### Tuning the volume per atom of ScNi6Te2C2 (Pm) through the biaxial strain in the (100) plane

The aim is to find the biaxial strain in the (100) plane at which ScNi6Te2C2 (Pm) has a volume per atom of 14.77 Å³, to within 0.03 Å³. The runs use MACE-MPA-0 in MACE 0.3.16. Only a fixed set of settings can be run here: -1.2, 0, +1.2 and +2.4 %.

At 0 %, the result is 14.56 Å³.

We are too low at the moment. Since stretching a crystal usually gives it more volume, +1.2 % is the sensible next step. It comes out at 14.75 Å³.

That is within the tolerance, so the search stops here.